### Matching a wanted shear modulus among crystals of three elements

I had 12 crystals of three elements and wanted one with a shear modulus of 70.6 GPa, give or take 6.0 GPa. Using PET-OMAD-S in UPET 0.3.1, I calculated the shear modulus for one candidate after another. The table below lists the mean nearest-neighbour distance for every candidate, taken from earlier calculations.

```
candidate                  mean nearest-neighbour distance (Å)
ZnCu6Ge (P-6m2)                                          2.555
TiNb3C4 (Pm-3m)                                          2.208
AlInSe3 (P6_3/mmc)                                       2.553
Sc3TlB (Pm-3m)                                           2.505
Sc3PbSe4 (Pm-3m)                                         2.803
Zr3TiO8 (C222)                                           2.005
HfTaN (P4/nmm)                                           2.210
TaNbAl6 (P4/nmm)                                         2.705
NbGeO4 (I-4m2)                                           1.973
HfTi4N5 (R-3m)                                           2.123
K2SeBr6 (Fm-3m)                                          2.807
CsSnI3 (cubic perovskite)                                3.313
```

For crystals of three elements, earlier results show a clear tendency: a larger mean nearest-neighbour distance mostly comes with a lower shear modulus. I let this guide the choice.

The first candidate is Sc3TlB, and its shear modulus comes out as 49.0 GPa. The result is below the target, so I picked HfTaN, whose mean nearest-neighbour distance is smaller at 2.210 Å. It gives 71.4 GPa. That meets the target of 70.6 GPa, so this crystal is the one.